Target: a mean nearest-neighbour distance of 1.867 Å for SiC (wurtzite), within 0.001 Å, reached by adjusting the shear strain between [11-20] and [1-100]. Each run is a PET-OMAD-S calculation in UPET 0.3.1. Only the settings 0, +2.25, +4.5 and +6.75 % can be used for runs.

First, 0 % is tried, giving 1.884 Å. The result from the first run, made at one end of the settings, is too high. The search is thus confined to one side, and +4.5 % follows. The value obtained is 1.871 Å.

The last two runs, joined by a straight line, point to about +5.9 %. At +6.75 %, the nearest available, 1.865 Å is obtained. No setting meets the target. The results for the neighbouring settings +4.5 % and +6.75 % bracket 1.867 Å, yet both fall outside the tolerance. +6.75 % comes closest, at 1.865 Å. A straight line between the two results reaches the target near +6.0 %.